We look for the biaxial strain in the (11-20) plane at which the volume per atom of GeSn2Te3 (P-3m1) reaches 29.609 Å³ within 0.070 Å³, and answer this with PBEsol calculations in VASP. The available settings are -2, -1, 0, +1 and +2 %, and no others.

The search begins at 0 %, where the result is 29.257 Å³. The current result is too low. It is known that stretching a crystal usually gives it more volume. The search accordingly steps to +2 %, where the value becomes 30.039 Å³. A straight line through the last two runs reaches the target at about +0.9 %. The nearest available setting is +1 %, and it gives 29.635 Å³. This is close enough to the target of 29.609 Å³, which ends the search after three runs.